For ScInN2 (C2/m), the biaxial strain in the (001) plane giving a density of 6.69 g/cm³ within 0.01 g/cm³ is located with PET-OMAD-S calculations in UPET 0.3.1. Runs are restricted to -1.6, -0.8, 0, +0.8 and +1.6 %, and no other settings can be used.

At 0 %, a value of 6.55 g/cm³ is obtained.

It is known that stretching a crystal usually lowers its density. With the current value too low, -1.6 % was therefore chosen next, and 6.70 g/cm³ was obtained.

This result lies within the tolerance of the target value, so no further runs were made.

From interpolation between the runs, about -1.493 % would give exactly 6.69 g/cm³.